For WMoS4 (P-6m2), we seek the biaxial strain in the (0001) plane at which the electronic permittivity equals 12.33 within 0.01, using PBE+D3(BJ) calculations in VASP 6.6.1. For reference, the available settings are -2.4, -1.2, 0 and +1.2 %, and no others.

Starting at 0 %, the calculation gives 12.17. This is too low. One run does not show which way to go, so a second run is made at −2.4 %. It gives 12.06.

That step led in the wrong direction. At +1.2 %, on the opposite side, the result is 12.33. The value is now close enough to 12.33, and the search ends after three runs.